### Which of the crystals of space group P4/mmm meets a set maximum zone-centre phonon frequency without LO shift

Using CP2K 2026.2 with PBE, we calculate the maximum zone-centre phonon frequency without LO shift of 14 crystals of space group P4/mmm one at a time, until one reaches 1673 cm⁻¹ within 20 cm⁻¹.

Earlier calculations give the mean nearest-neighbour distance of each candidate, listed below.

\begin{tabular}{lr}
\hline
candidate & mean nearest-neighbour distance (Å) \\
\hline
CuPt & 2.67 \\
ZrAlCN & 2.23 \\
Ba2TiTaO6 & 2.19 \\
TiAl3 & 2.79 \\
LaSc2S4Cl & 2.56 \\
TaAl2W & 2.78 \\
Cs2SnPbCl6 & 3.08 \\
Ca2TaBiO6 & 2.23 \\
Ca3BN3 & 1.91 \\
Cs2SnPbI6 & 3.44 \\
TiNbRu2 & 2.69 \\
HfTaC2 & 2.26 \\
CoIrSi2 & 2.46 \\
AlMoN2 & 2.10 \\
\hline
\end{tabular}

Earlier results for crystals of space group P4/mmm show that those with a larger mean nearest-neighbour distance mostly have a lower maximum zone-centre phonon frequency without LO shift. This guides the choice of candidates.

We start with Ba2TiTaO6, which gives 633 cm⁻¹.

Since the result falls short, the next pick has a smaller mean nearest-neighbour distance: Ca3BN3 at 1.91 Å, yielding 1672 cm⁻¹.

The search is therefore over: this crystal meets 1673 cm⁻¹.